### Locating a crystal with a set electron affinity among sheets that contain chlorine

Objective: an electron affinity of 3.98 eV ± 0.08 eV among 14 sheets that contain chlorine. Method: r2SCAN+D3(BJ) in GPAW, one candidate per run.

Table of band gaps for all candidates, taken from earlier calculations:

| candidate | form | band gap (eV) |
|---|---|---|
| Zn3CdCl8 | single layer | 5.09 |
| ZnGeCl6 | single layer | 3.06 |
| YCl3 | single layer | 5.55 |
| CuCl2 | 2 layers | 0.77 |
| ZnCdBr2Cl2 | single layer | 4.23 |
| Bi2BrClO2 | 2 layers | 2.78 |
| AlClO | single layer | 6.95 |
| GaTeCl | single layer | 2.75 |
| CdCl2 | 5 layers | 4.27 |
| BiClO | 2 layers | 3.06 |
| InSb2S4Cl | 2 layers | 1.85 |
| CaCdCl4 | single layer | 4.85 |
| Cd2I3Cl | 3 layers | 2.48 |
| MgCd2Cl6 | 3 layers | 4.58 |

Guiding rule, from earlier results for sheets that contain chlorine: the band gap and the electron affinity mostly move in opposite directions, so a larger band gap points to a smaller electron affinity. CaCdCl4 is calculated first and gives 3.58 eV. Below target. The next candidate, CdCl2, has a smaller band gap of 4.27 eV and returns 4.02 eV. This crystal meets the target, and no further candidates need to be checked.